The question is this. At what biaxial strain in the (110) plane does the in-plane stress of Cu3N (ReO3 type) reach −1.613 GPa, within 0.300 GPa? We answer it with PET-OMAD-S+D3(BJ) calculations in UPET 0.3.1. Only a fixed set of settings is allowed: -1.6, -0.8, +0.8 and +1.6 %.

The first run is at +0.8 %. It gives 1.396 GPa.

So far the value is too high. Since more stretching needs more tensile stress, the search moves to −1.6 %. The result is −3.064 GPa.

From the last two runs, a linear estimate gives roughly −0.82 %. The closest setting we can use is −0.8 %. There the value is −1.474 GPa.

The target is met, so the search finishes.